Using FLEUR with PBEsol, we go through 10 crystals that contain zinc, one at a time, to find a band gap of 3.0 eV within 0.1 eV. We took structures that had already been relaxed with PBE. The table below gives the known mean atomic mass of each candidate.

\begin{tabular}{lrr}
\hline
candidate & structure & mean atomic mass (u) \\
\hline
ZnCdHg2S4 & P-42m & 88 \\
ZnHgS2 & R-3m & 83 \\
Mg2ZnPt3 & R-3m & 117 \\
Ca2ZnCdO4 & P4/mmm & 40 \\
MgZnCdS3 & P3m1 & 50 \\
ZnBeS2 & P3m1 & 35 \\
Mg2Zn2CdO5 & R3m & 37 \\
TiZnO3 & R-3 & 32 \\
Zn2Al2GaInO8 & C2/m & 36 \\
KNaZn2F6 & Fm-3m & 31 \\
\hline
\end{tabular}

Among crystals that contain zinc, a higher mean atomic mass has mostly gone with a smaller band gap in earlier results, which helps us decide what to try. Our first calculation is for Mg2ZnPt3, and it gives a band gap of 0.0 eV. Too low. We move to MgZnCdS3, whose mean atomic mass is lower at 50 u, and get 1.5 eV. The value falls short, so we look for a lower mean atomic mass. TiZnO3 has 32 u and gives 3.0 eV. That meets the target of 3.0 eV, and this crystal is the one we were after.